## Which biaxial strain in the (0001) plane gives ScAlInN3 (P3m1) the minimum direct gap we want?

Using WC in Quantum ESPRESSO 7.5, I look for the biaxial strain in the (0001) plane at which the minimum direct gap of ScAlInN3 (P3m1) equals 2.281 eV, within 0.009 eV. Runs are available at -1, -0.5, 0, +0.5 and +1 % and at no other setting.

Starting at +0.5 %, I obtain 2.234 eV. Too low, but from one point I do not know which way to move. A second run at +1 % gives 2.275 eV. The target is met at +1 % with 2.275 eV, and I stop after two runs.